# Screening of crystals of four elements for a given band gap

Among 12 crystals of four elements, we seek one with a band gap of 4.15 eV within 0.20 eV. The calculations use HSE03 as implemented in VASP, one candidate at a time. The geometries come from an earlier relaxation with PBE. The following table gives the known mean atomic mass for all candidates.

| candidate | mean atomic mass (u) |
|---|---|
| ScGaInN3 (P3m1) | 45 |
| Mg2Cd4TeS5 (P3m1) | 66 |
| Al3GaSb2As2 (Fmm2) | 68 |
| Si3GeN4O2 (P1) | 24 |
| Rb2KScH6 (Fm-3m) | 26 |
| Al3Ga3As5P (P3m1) | 58 |
| Mg2Hg3Te4Se (R3m) | 124 |
| NaLiNb2Se6 (R3) | 69 |
| Pb4Te2SeS (P2/m) | 149 |
| Al3Ga3Sb5P (P3m1) | 77 |
| In4SbAs2P (P-42m) | 95 |
| AlAgSeS (Cc) | 61 |

Previous results on crystals of four elements indicate that the band gap is mostly smaller where the mean atomic mass is higher. The search relies on this trend.

1. Our first candidate, Al3Ga3As5P, yields 1.36 eV.
2. Since the value is below the target, we try Si3GeN4O2, with a lower mean atomic mass of 24 u. This gives 5.39 eV.
3. We draw a straight line through the last two results. It places the target near a mean atomic mass of 34 u. The nearest remaining candidate, Rb2KScH6 at 26 u, gives 4.08 eV.

This crystal is therefore the one sought, and the search ends.